### Adjustment of number of layers to set the effective hole mass of Ga2TeSe (P3m1)

At what number of layers does the effective hole mass of Ga2TeSe (P3m1) equal 0.20 mₑ to within 0.07 mₑ? This is determined by PBE+D3(BJ) calculations in GPAW. Calculations are available only at the following settings: 1, 2, 3 and 4 layers.

Run 1: at 3 layers, result 1.43 mₑ. The value exceeds the target, and the direction of the dependence is not yet known. A second run at 2 layers gives 1.32 mₑ. The previous step did not go far enough, so the setting is moved on in the same direction, to 1 layer. This gives 0.19 mₑ. The result, 0.19 mₑ at 1 layer, lies within the tolerance. The search ends after three runs.